### Adjustment of biaxial strain in the (111) plane to reach a set minimum direct gap for SrTiO3 (cubic perovskite)

The aim was to find the biaxial strain in the (111) plane at which the minimum direct gap of SrTiO3 (cubic perovskite) reached 2.39 eV, within 0.01 eV. This was determined by calculations with r2SCAN in VASP. The available settings were limited to -4.5, -3, -1.5 and 0 %, and no runs were made at other values.

Starting at 0 %, the calculation returned 2.65 eV.

The value from the first run was too high, and that run had already used a setting at the limit of the range. This left settings on one side only. The run with -1.5 % gave 2.60 eV.

The change was in the right direction but too small. A run further along, at -4.5 %, gave 2.39 eV.

This was within the tolerance, and the search ended.